# Search over pressure for a chosen mean nearest-neighbour distance of ZrAs (P6_3/mmc)

For ZrAs (P6_3/mmc), the pressure is varied until the mean nearest-neighbour distance reaches 2.657 Å within 0.005 Å. Each run is a PET-OMat-S calculation in UPET. Results are available for 0, 4, 8 and 16 GPa, and nowhere in between.

The first run, at 0 GPa, gives 2.712 Å. It is known that pressure usually brings the atoms closer together. With the current value too high, the next setting is 8 GPa, and it gives 2.659 Å. With the target of 2.657 Å met within the tolerance, the search ends.